The band gap of Mg2AlAgSe4 (I-42m) as a function of the biaxial strain in the (001) plane

Calculations with VASP, using BEEF-vdW, are employed to determine the biaxial strain in the (001) plane at which the band gap of Mg2AlAgSe4 (I-42m) equals 1.713 eV to within 0.008 eV. Calculations are, however, available only at 0, +0.8, +1.6 and +2.4 %, so the answer must be drawn from these settings alone.

The calculation at +0.8 % returns 1.770 eV. As the value is above the target and the direction is not yet known, a second point is taken at +1.6 %, giving 1.728 eV.

The last step went in the right direction but not far enough, so the next run is at +2.4 %, further on. It gives 1.688 eV. The available settings do not permit the target to be met. The results for +1.6 % and +2.4 %, which are neighbours, lie on either side of 1.713 eV, yet each misses it by more than the tolerance. +1.6 % gives the closest value, 1.728 eV. A straight line between the two results crosses the target at around +1.90 %.

For reference, every run is gathered in the following table, arranged in the order in which it was made.

```
strain (%)	band gap (eV)
0.8	1.770
1.6	1.728
2.4	1.688
```